## Target density for Zn (hcp): search over the share of Zn replaced by Mg

For Zn (hcp), the share of Zn replaced by Mg is to be found at which the density comes to 3.48 g/cm³, with a tolerance of 0.40 g/cm³. The runs are done with r2SCAN in VASP. Runs may be carried out at 0, 25, 50, 87.5 and 100 %, and at no other settings.

At 100 %, a value of 1.80 g/cm³ is found in the first run. Too low a value was returned by the first run, made at an extreme setting. This left settings on a single side, of which 87.5 % was taken next. It gave 2.32 g/cm³. From a straight line through the last two results, the target is expected near 60 %. The run is made at 50 % and gives 4.33 g/cm³. The target of 3.48 g/cm³ could not be met within the tolerance. It lies between the results for 50 % and 87.5 %, two neighbouring settings, of which 50 % comes closer with 4.33 g/cm³. Interpolating linearly between the two results, 3.48 g/cm³ is reached at about 66 %.